Find, with LDA+U in VASP, the biaxial strain in the (010) plane that gives ScInCu2O4 (C2/m) a minimum direct gap of 1.688 eV within 0.004 eV. The crystal structures were relaxed beforehand with PBEsol. Only the settings -4.5, -3, -1.5 and 0 % are available for runs.

The first run, at -4.5 %, gives 1.697 eV. Since the first run, at an end setting, already gave a value that is too high, only one side is left. Next: -1.5 %, giving 1.647 eV. The results at -4.5 % and -1.5 % bracket the target, so -3 % is tried next: 1.687 eV. This lies within the tolerance. Done after three runs. By interpolation, exactly 1.688 eV corresponds to about -3.15 %.

Here are the runs in the order they were carried out.

| strain (%) | minimum direct gap (eV) |
|---|---|
| -4.5 | 1.697 |
| -1.5 | 1.647 |
| -3 | 1.687 |